This search looked for the share of As replaced by P that gave Al4GaAs5 (I-4) a formation energy of -0.541 eV/atom, within 0.006 eV/atom. The formation energy was calculated with SevenNet-l3i5+D3(BJ), using SevenNet 0.13.0. The only settings at which runs could be carried out were 0, 20, 60, 80 and 100 %.

The first run, at 60 %, gave -0.503 eV/atom. The value was above the target. Since one run could not show the direction, a second run was made at 100 %, which gave -0.558 eV/atom. From a straight line through the two most recent runs, the target lay at about 88 %. The next run was made at 80 %, the nearest available setting, and gave -0.529 eV/atom. In the end no available setting worked. The target, -0.541 eV/atom, was between the values from 80 % and 100 %, and both missed the tolerance. The best of these was 80 % at -0.529 eV/atom. A linear fit between the two results suggested about 88 %.